The density of HfTiV2N4 (Pmm2) as a function of strain along [001] under uniaxial stress, and where it hits the target

This search concerns HfTiV2N4 (Pmm2): which strain along [001] under uniaxial stress gives a density of 8.24 g/cm³, within 0.01 g/cm³? Each run is an r2SCAN calculation in VASP. The settings available for the runs are -1.6, -0.8, 0, +0.8 and +1.6 %, and no others.

The first run, at 0 %, gives 8.21 g/cm³. The value so far is too low. Since stretching a crystal usually lowers its density, we move to -0.8 %, which gives 8.25 g/cm³. With 8.25 g/cm³ at -0.8 %, the target is met. In total we needed two runs.